**Screening of crystals that contain sodium for a prescribed band gap**

The question is which of 11 crystals that contain sodium has a band gap equal to 3.031 eV to within 0.100 eV. Candidates are calculated one after another with r2SCAN, using VASP. The mean nearest-neighbour distance of each candidate, known from earlier calculations, is listed below.

```
candidate    structure  mean nearest-neighbour distance (Å)
K2Na2H4SeS3         Cm                               1.8661
NaLaSn2O6         Imm2                               2.1195
Na2AgSn          F-43m                               3.0607
BaNa6Sb           R-3m                               3.3410
NaBC          P6_3/mmc                               1.9589
Na3Ti2CoO6        C2/m                               2.0775
NaIrS2           P-3m1                               2.5227
Na2IrO3           C2/m                               2.1207
NaAsSe2           R-3m                               2.7858
KNaTa2O6        P4/mmm                               2.1495
NaWO2             R-3m                               2.1827
```

Selection rule, valid for crystals that contain sodium: a larger mean nearest-neighbour distance mostly indicates a smaller band gap, according to earlier results.

1. The first candidate is Na2IrO3. Its band gap is 0.000 eV.
2. Below target. Selecting a smaller mean nearest-neighbour distance: K2Na2H4SeS3, mean nearest-neighbour distance 1.8661 Å, result 3.518 eV.
3. Linear estimate: target at mean nearest-neighbour distance ≈ 1.9013 Å. Nearest remaining candidate: NaBC, mean nearest-neighbour distance 1.9589 Å. Result: 1.372 eV.

The search ends here without a candidate. According to the rule that guided it and the values computed so far, the wanted crystal would have a mean nearest-neighbour distance from 1.8661 Å to 1.9589 Å, and none of the candidates not yet computed lies in that interval. Of the crystals computed, K2Na2H4SeS3 came closest, at 3.518 eV.